A target formation energy among crystals that contain aluminium

Below, 16 crystals that contain aluminium are examined one at a time until one has a formation energy within 0.0700 eV/atom of -0.6011 eV/atom. Each formation energy is calculated with PBEsol in VASP. The mean nearest-neighbour distance of each candidate is known from earlier calculations and is listed below.

```
candidate    structure  mean nearest-neighbour distance (Å)
Al6CoRu3          P3m1                               2.4715
Mg4AlSb           R-3m                               2.8040
AlSbP2Cl2         P2/m                               2.3744
Al3Ni2Cu3         C2/m                               2.4009
AlGa2InAsP3       Ima2                               2.4013
Al2WMo3           P2/m                               2.6790
GaAl3N4           Amm2                               1.8796
Nb2Al         P6_3/mmc                               2.6868
Sc3AlIn2N6        P31m                               2.0183
LiAlSn2O6         Pmm2                               1.9498
Al2BP3            P3m1                               2.1677
TaNbAl10           R-3                               2.7366
YAlGaBiO6           R3                               1.9965
AlTlAsP         Pmn2_1                               2.4691
Al3InP4          P-43m                               2.3951
V4AlC3        P6_3/mmc                               2.1028
```

We rely on a trend seen in earlier results for crystals that contain aluminium. Those with a larger mean nearest-neighbour distance mostly have a higher formation energy.

First we calculate Al3Ni2Cu3, which gives -0.2954 eV/atom. Since the result exceeds the target, the next choice is AlSbP2Cl2, whose mean nearest-neighbour distance of 2.3744 Å is smaller. It yields -0.3217 eV/atom. The value is too high, which points to a smaller mean nearest-neighbour distance. The next choice, Al2BP3 at 2.1677 Å, yields -0.2771 eV/atom. The result for Al2BP3 moved away from the target, against the rule of thumb, so the mean nearest-neighbour distance is not all that counts. The search continues. Since the result exceeds the target, the next choice is YAlGaBiO6, whose mean nearest-neighbour distance of 1.9965 Å is smaller. It yields -2.4974 eV/atom. The last two results, joined by a straight line, suggest a mean nearest-neighbour distance of about 2.1427 Å. Among those left, V4AlC3 (2.1028 Å) is closest. The result is -0.5988 eV/atom. That is within tolerance: V4AlC3 gives -0.5988 eV/atom. The search is finished after five runs.